Selection of crystals that contain magnesium with a given band gap

Which of 10 crystals that contain magnesium has a band gap of 3.7 eV, within 0.1 eV? The band gap is calculated with HSE06 in VASP, one candidate at a time. The geometries were taken from an earlier relaxation with r2SCAN. For all candidates, the mean atomic mass is known in advance:

```json
[
  {"candidate": "MgZn2Se2S", "structure": "Imm2", "mean atomic mass (u)": 58},
  {"candidate": "MgSe2", "structure": "R-3m", "mean atomic mass (u)": 61},
  {"candidate": "MgPbSeS", "structure": "P4/mmm", "mean atomic mass (u)": 86},
  {"candidate": "Mg3ZnSe4", "structure": "P-43m", "mean atomic mass (u)": 57},
  {"candidate": "MgHg4S5", "structure": "I-4", "mean atomic mass (u)": 99},
  {"candidate": "LaMgScO4", "structure": "Aem2", "mean atomic mass (u)": 39},
  {"candidate": "Mg2GaIn3O8", "structure": "R-3m", "mean atomic mass (u)": 42},
  {"candidate": "MgZn2Te3", "structure": "Cmc2_1", "mean atomic mass (u)": 90},
  {"candidate": "MgCdPb2O4", "structure": "P4mm", "mean atomic mass (u)": 77},
  {"candidate": "MgZnCd3Te5", "structure": "R3m", "mean atomic mass (u)": 106}
]
```

For crystals that contain magnesium, earlier results indicate that the band gap is mostly smaller where the mean atomic mass is higher. The choice of candidates follows this.

Starting with MgZnCd3Te5, the result is 1.7 eV. Below the target, the search moves to a lower mean atomic mass and takes MgCdPb2O4 (77 u). This gives 2.1 eV. This is too low, so a crystal with a lower mean atomic mass is next: Mg3ZnSe4, with a mean atomic mass of 57 u. It gives 3.2 eV. A linear estimate from the last two results places the target near a mean atomic mass of 48 u. The closest remaining candidate is Mg2GaIn3O8, at 42 u, with 3.6 eV. This crystal meets the target of 3.7 eV within the tolerance, and the search stops.